We look for the biaxial strain in the (100) plane that brings the density of Si7C (Amm2) to 2.486 g/cm³, to within 0.006 g/cm³, calculating with LDA in CP2K. Calculations were possible only at -1.2, 0, +1.2 and +2.4 %.

The search begins at -1.2 %, with a result of 2.609 g/cm³. The value so far is too high. Since stretching a crystal usually lowers its density, the next setting should lie on the side that corrects this, so we try 0 %, which gives 2.568 g/cm³. Going by a straight line through the last two runs, the target lies at about +2.4 %. So the next run is at +2.4 %, the nearest possible setting, which gives 2.485 g/cm³. With this result inside the tolerance, we can stop the search.